### Search over biaxial strain in the (001) plane for a set density in NiSi2 (fluorite)

Question: which biaxial strain in the (001) plane brings the density of NiSi2 (fluorite) to 4.82 g/cm³, within 0.01 g/cm³? Method: PBEsol in VASP. Only -1, 0, +1 and +2 % can be used as settings.

The first calculation is done at 0 %. It gives 4.87 g/cm³.

The last result was too high. The choice of the next setting follows from the fact that stretching a crystal usually lowers its density. That setting is +1 %. It yields 4.84 g/cm³.

The last two points, joined by a straight line, meet the target at about +1.7 %. The closest setting on offer is +2 %. There the value is 4.81 g/cm³.

The search ends here, after three runs. The result is within the tolerance.